Task: determine the biaxial strain in the (010) plane for which the volume per atom of NbReMo2S8 (Imm2) equals 17.868 Å³ to within 0.040 Å³, using PBE+D3(BJ) calculations in VASP. Only -1.5, -0.75, 0, +0.75 and +1.5 % may be used as settings for the runs.

We start at 0 % and obtain 17.439 Å³.

The value so far is too low. Since stretching a crystal usually gives it more volume, the next setting to try is +1.5 %, which gives 17.876 Å³.

That is close enough to the target, so we stop here.

By interpolation, the setting for exactly 17.868 Å³ is about +1.473 %.